### Screening crystals that contain aluminium for a target formation energy

There are 13 crystals that contain aluminium to choose from. The aim is a formation energy of -0.4471 eV/atom, within 0.1000 eV/atom. Candidates are calculated one after the other with LDA in CP2K. The table below lists the mean atomic mass of each candidate. These values are already known.

| candidate | mean atomic mass (u) |
|---|---|
| Al5InN6 (C2/m) | 28 |
| AlInCu2O4 (C2/m) | 42 |
| AlGaIn2Sb4 (R3m) | 102 |
| AlCo (P2_13) | 43 |
| Al2Co (CdI2 type) | 38 |
| AlIn2P3 (P-3m1) | 58 |
| AlInPI (P4mm) | 75 |
| Al4GeSb2Te (I-42m) | 69 |
| LaAl2BiO6 (P4/nbm) | 50 |
| ScAlO3 (R-3) | 24 |
| AlGaBN3 (P3m1) | 25 |
| Al2GaN3 (I-4m2) | 28 |
| AlInCu2O4 (R-3m) | 42 |

Within crystals that contain aluminium, crystals with a higher mean atomic mass mostly show a higher formation energy. This comes from earlier results. It guides which candidate we try.

The search begins with AlInPI, which gives -0.1381 eV/atom. This result is too high. A crystal with a lower mean atomic mass is tried next. That is Al4GeSb2Te, with a mean atomic mass of 69 u. It gives -0.1977 eV/atom. A linear estimate from the last two results points to a mean atomic mass of about 44 u. The closest remaining candidate is AlCo, with 43 u. Its result is -0.4582 eV/atom. This crystal meets the target within the tolerance. No further candidates are needed.